To find which of 12 aluminium-doped crystals that contain silicon reaches a substitution energy of 2.2 eV within 0.1 eV, the candidates are calculated in turn with SevenNet-0 in SevenNet.

The table below lists the change in volume per atom of each candidate, taken from earlier calculations.

| candidate | crystal structure | defect | change in volume (%) |
|---|---|---|---|
| Si3N4 | P31c | Al-doped, cell of 28 atoms | 1.6 |
| Si3Ge2SnC2 | P3m1 | Al-doped, cell of 32 atoms | 1.1 |
| Ge2SiN4 | Imma | Al-doped, cell of 28 atoms | 1.4 |
| SiGe4C | P3m1 | Al-doped, cell of 24 atoms | 0.4 |
| Hf3Si2 | P4/mbm | Al-doped, cell of 30 atoms | 0.8 |
| SiC | I-4m2 | Al-doped, +0.5% biaxial strain in the (001) plane, cell of 32 atoms | 0.6 |
| CoNiSi2Ge2 | R3m | Al-doped, cell of 24 atoms | 4.2 |
| Si4Ge3C | P-43m | Al-doped, cell of 32 atoms | 0.3 |
| Si7Ge | R3m | Al-doped, cell of 32 atoms | 0.4 |
| Ti3Ta2Si3 | Ama2 | Al-doped, cell of 32 atoms | 0.6 |
| PdPt3Si3Ge | Pm | Al-doped, cell of 32 atoms | 0.1 |
| NiSi2 | I4/mmm | Al-doped, −0.75% biaxial strain in the (001) plane, cell of 24 atoms | 3.2 |

Previous results for aluminium-doped crystals that contain silicon point to a common trend, in which candidates with a larger change in volume per atom mostly have a higher substitution energy. This trend is used to pick the next candidate.

Starting with Al-doped Ti3Ta2Si3, the calculated substitution energy is 1.1 eV. The last result falls short of the target, so Al-doped Si3N4 is calculated next, with a larger change in volume per atom of 1.6 %. It gives 1.1 eV. Since the value is too low, a candidate with a larger change in volume per atom is chosen next. This is Al-doped NiSi2, whose change in volume per atom is 3.2 %, and its result is 2.2 eV. This crystal is the one that was looked for, so the search ends here.